Finding the pressure that gives ZrO (P-62m) a chosen density

We seek the pressure at which ZrO (P-62m) has a density of 7.133 g/cm³, to within 0.030 g/cm³, and we use r2SCAN in VASP 6.6.1 to find it. The calculations cover only the settings 0, 5, 10, 15 and 20 GPa.

We start the search at 0 GPa, which gives 6.910 g/cm³. The value so far is too low. Since pressure raises the density, the next run moves to 10 GPa, which gives 7.216 g/cm³. A linear estimate from the last two runs places the target near 7.3 GPa. We run at 5 GPa, the closest available setting, and obtain 7.068 g/cm³. Both 5 GPa and 10 GPa, two adjacent settings, miss the tolerance, although their results enclose the target 7.133 g/cm³. The best available choice is 5 GPa, with 7.068 g/cm³. Linear interpolation between the two results gives about 7.2 GPa as the point where the target lies.